## Finding the thickness of a film with (010) faces that gives NiSi (Pmmn) the right mean nearest-neighbour distance

The question is which thickness of a film with (010) faces gives NiSi (Pmmn) a mean nearest-neighbour distance of 2.316 Å, within a tolerance of 0.001 Å. Each step is a calculation with PET-OMat-S, carried out in UPET 0.3.1. Runs are available at 6.5, 8.2, 9.8 and 11.5 Å and at no other settings.

A first calculation at 11.5 Å yields 2.324 Å. The search began at the edge of the range, where the result turned out too high. That narrowed the options to settings on one side only, and the following run, with 9.8 Å, gives 2.320 Å. Heading the right way but not yet far enough, the search pushes on to 6.5 Å, where the result is 2.309 Å. As the target sits between the results at 6.5 Å and 9.8 Å, the setting 8.2 Å in between is tried next. The result is 2.316 Å. This is within the tolerance of the target value, so no further runs are needed.